This section searches 14 sulfur vacancies for a defect formation energy of 3.606 eV, with a tolerance of 0.080 eV. The defect formation energy of each candidate is computed in turn with VASP 6.6.1 at the rev-vdW-DF2 level. From earlier calculations, the maximum shift of a host atom of each candidate is known. The values are given in the following table.

```
candidate   crystal structure                                                                               defect  max. shift of a host atom (Å)
GeSb2S4                   R3m                                            S vacancy (site 3 of 4), cell of 27 atoms                           0.35
PtSnSe2S2                  Pm                                  S vacancy (next to 1 Pt and 2 Sn), cell of 23 atoms                           0.74
W3Se2S4                    Cm                                            S vacancy (site 3 of 4), cell of 26 atoms                           0.08
W2Mo2SeS7                P3m1                                            S vacancy (site 2 of 7), cell of 35 atoms                           0.07
NbW3SeS7                 P3m1                                            S vacancy (site 3 of 7), cell of 35 atoms                           0.04
TiSnSeS3                 P3m1                                            S vacancy (site 2 of 6), cell of 35 atoms                           0.72
WMoTeS3                  P3m1                                            S vacancy (site 1 of 3), cell of 23 atoms                           0.09
Ga4SeS3                  P3m1  S vacancy (site 1 of 3), −0.8% biaxial strain in the (0001) plane, cell of 31 atoms                           0.16
W2SeS3                   P3m1                                            S vacancy (site 2 of 3), cell of 23 atoms                           0.06
WSeS                       Pm                                            S vacancy (site 1 of 4), cell of 23 atoms                           0.06
Mo4TeSe4S3               P3m1                                            S vacancy (site 1 of 3), cell of 35 atoms                           0.14
TaMoSe2S2               P-6m2                                                          S vacancy, cell of 23 atoms                           0.40
WMo3S8                   Pmm2                                            S vacancy (site 1 of 4), cell of 23 atoms                           0.05
Sn2TeSe2S                  Pm                                                          S vacancy, cell of 23 atoms                           0.25
```

Among sulfur vacancies, a larger maximum shift of a host atom has mostly gone together with a lower defect formation energy in earlier results, and the choice was made accordingly.

The first candidate is the S vacancy in Mo4TeSe4S3, with a defect formation energy of 3.431 eV.

Too low a value calls for a smaller maximum shift of a host atom. The next candidate, the S vacancy in WMoTeS3 with 0.09 Å, gives 3.507 eV.

The value is under the target. Next is the S vacancy in W2SeS3, whose maximum shift of a host atom is smaller, at 0.06 Å. The result is 3.461 eV.

The result for the S vacancy in W2SeS3 moved away from the target, against the rule of thumb. The maximum shift of a host atom therefore does not determine the result alone. Because the result is too low, the S vacancy in NbW3SeS7 is calculated next, as its maximum shift of a host atom of 0.04 Å is smaller. It gives 3.571 eV.

With this result the search is complete: this crystal is the one required.